Calculations with HSE06 in VASP were used to determine the share of B replaced by Ga at which BN (zinc blende) attains a band gap of 3.9 eV, within 0.1 eV. Only the settings 0, 25, 50, 75 and 100 % are accessible in the present set of runs.

Our initial setting of 25 % gives 5.0 eV. The value exceeds the target, and with a single run the direction is unknown. At 0 %, a second calculation gives 5.8 eV.

Linear estimation from the last two results places the target near 59 %, so we ran 50 %, which yields 4.4 eV. From a straight line through the two most recent points, the target lies at roughly 68 %. At 75 %, the closest setting available, we obtain 3.9 eV. Since this result is within the tolerance, no further runs were needed. In total, the search took four runs.

All calculations from this search appear in the following table, in the order in which they were run.

```
share replaced (%)  band gap (eV)
25                            5.0
0                             5.8
50                            4.4
75                            3.9
```